To find the share of Si replaced by Ge at which PdSi (Pnma) has a formation energy of −0.5030 eV/atom (within 0.0050 eV/atom), I ran a series of PET-MAD-S 1.6 calculations in UPET 0.3.1. Calculations can only be run at the following settings: 0, 25, 50, 75 and 100 %.

At 75 %, the calculation gives −0.4318 eV/atom.
Because the result is too high and the trend is not yet known, I ran a second calculation at 25 %. The result was −0.4750 eV/atom.
Since the previous step helped but did not suffice, 0 % was tried next and gave −0.5063 eV/atom.
This agrees with −0.5030 eV/atom within the tolerance, so no further runs are needed.
An interpolation between the runs places −0.5030 eV/atom itself near 2.6 %.